Among 10 crystals of space group P6_3/mmc, we look for one whose shear modulus is 22.69 GPa, to within 1.00 GPa. Each candidate is calculated in turn with PBE+D3(BJ), using VASP.

Previous calculations provide the formation energy for all candidates. They are shown in the table that follows.

```json
[
  {"candidate": "HfSe2", "formation energy (eV/atom)": -1.1606},
  {"candidate": "CdSe", "formation energy (eV/atom)": -0.4550},
  {"candidate": "NbS2", "formation energy (eV/atom)": -1.1746},
  {"candidate": "GaS", "formation energy (eV/atom)": -0.7233},
  {"candidate": "InTe", "formation energy (eV/atom)": -0.2648},
  {"candidate": "GaTe", "formation energy (eV/atom)": -0.3042},
  {"candidate": "WS2", "formation energy (eV/atom)": -0.9472},
  {"candidate": "InSe", "formation energy (eV/atom)": -0.4752},
  {"candidate": "TaSe2", "formation energy (eV/atom)": -0.8004},
  {"candidate": "WSe2", "formation energy (eV/atom)": -0.5541}
]
```

The choice is guided by what earlier results show for crystals of space group P6_3/mmc: a higher formation energy usually comes with a lower shear modulus.

The search starts with TaSe2. Its shear modulus is 26.12 GPa.

Too high. Following the rule of thumb, we choose GaS, whose formation energy of -0.7233 eV/atom is higher, and find 22.12 GPa.

This crystal satisfies the search, which ends here after two runs.